## Search among crystals of three elements for a target elastic constant C12

Which of 11 crystals of three elements reaches an elastic constant C12 of 104 GPa? A deviation of up to 3 GPa is accepted. The candidates are calculated one after the other, using PBEsol in the unnamed plane-wave code. The following table gives the volume per atom of the candidates. These values come from earlier calculations.

<table>
<tr><th>candidate</th><th>volume per atom (Å³)</th></tr>
<tr><td>ZrTiGe (I4/mmm)</td><td>17.8</td></tr>
<tr><td>Ti3Al2Mo3 (R32)</td><td>15.4</td></tr>
<tr><td>HfSnS4 (I-4)</td><td>27.8</td></tr>
<tr><td>Ti6AlNi (Pm-3)</td><td>15.3</td></tr>
<tr><td>CdSn4S5 (I4)</td><td>23.0</td></tr>
<tr><td>Y2ZnPt (P4/mmm)</td><td>21.2</td></tr>
<tr><td>TiAlCo2 (P4/mmm)</td><td>12.0</td></tr>
<tr><td>Mg2Ni3B (R-3m)</td><td>11.4</td></tr>
<tr><td>Fe5Ni4Pt (P4/mmm)</td><td>11.4</td></tr>
<tr><td>Sc3AuRu2 (P4/mmm)</td><td>16.8</td></tr>
<tr><td>Mg2Sc6N (Fm-3m)</td><td>20.6</td></tr>
</table>

For crystals of three elements, earlier results link the volume per atom to the elastic constant C12. A larger volume per atom mostly means a lower elastic constant C12. Candidates are chosen accordingly.

1. The search starts with Mg2Sc6N. The calculated elastic constant C12 is 49 GPa.
2. The last result is too low. A crystal with a smaller volume per atom is next. This is TiAlCo2, with a volume per atom of 12.0 Å³. It gives 102 GPa.

The tolerance is met. This crystal is the result of the search.